At what biaxial strain in the (001) plane does the volume per atom of MoSiGe (I4mm) come to 14.378 Å³, within 0.040 Å³? This is settled by calculations with PET-MAD-S 1.6 in UPET 0.3.1. Runs could be performed at 0, +1, +2 and +3 % and at no other settings.

The search starts at +2 %, which gives 14.628 Å³. Since stretching a crystal usually gives it more volume and the present value is too high, +1 % is the natural next setting. It yields 14.363 Å³. This lies within the tolerance, and the search ends after two runs. By interpolation between the runs, the setting for exactly 14.378 Å³ is about +1.06 %.